Finding the pressure that gives Ni2Ir2SiGe3 (Pm) its target change in volume per atom

This memo tracks a search: for Ni2Ir2SiGe3 (Pm), what pressure brings the change in volume per atom to -7.81 % within 0.30 %? Each run uses PBE in SIESTA. For this study, runs are limited to 4, 8, 12 and 16 GPa, with nothing in between.

Starting point: 12 GPa, which gives -6.34 %. Too high so far. One run is not enough to know which way to go, so a second one at 16 GPa follows, giving -7.86 %.

Good enough: it is inside the tolerance band around -7.81 %, so no further runs are needed. Exactly -7.81 % would fall at about 15.87 GPa, going by interpolation between the runs.